## Finding the share of Ga replaced by In at which AgGaS2 (R-3m) reaches a target mean nearest-neighbour distance

Calculations with r2SCAN in the unnamed code are used to locate the share of Ga replaced by In at which AgGaS2 (R-3m) has a mean nearest-neighbour distance of 2.404 Å, within 0.002 Å. Calculations are available only at 0, 33.3, 66.7 and 100 %.

The search starts at 33.3 %, where the result is 2.390 Å. The result lies below the target. To find out which way to move, a second run is made at 66.7 %, giving 2.405 Å. The value falls within the tolerance, which ends the search after two runs.